I look for the pressure at which the lattice parameter a of RbPbI2Br (P4/mmm) comes to 6.138 Å, within 0.020 Å, using PET-OMAD-S in UPET 0.3.1. I can give results for 0, 1, 2, 3 and 4 GPa only, since these are the settings at which runs are possible.

My first run is at 0 GPa and yields 6.253 Å. The value so far is too high. Since pressure usually shortens the lattice parameters, I moved to 1 GPa, which gave 6.145 Å. This result is within the tolerance, which ends the search after two runs.